MoH (P4_2/mmc): finding the share of H replaced by F that gives the wanted lattice parameter c

We calculate the lattice parameter c of MoH (P4_2/mmc) with PBE in GPAW 26.7.0 at several values of the share of H replaced by F, and stop when it reaches 4.71 Å within 0.02 Å. We restrict the search to 0, 6.25, 12.5 and 25 %, since the setup allows runs at these settings only.

At 6.25 %, the first calculation yields 4.39 Å. Too low so far. To learn which way to go, we add a run at 0 %, which gives 4.33 Å. That step moves away from the target. We therefore try 12.5 %, on the other side, and get 4.41 Å. The last step goes the right way but not far enough, so we continue to 25 %. It gives 4.72 Å. That meets the tolerance, and the search for 4.71 Å ends here.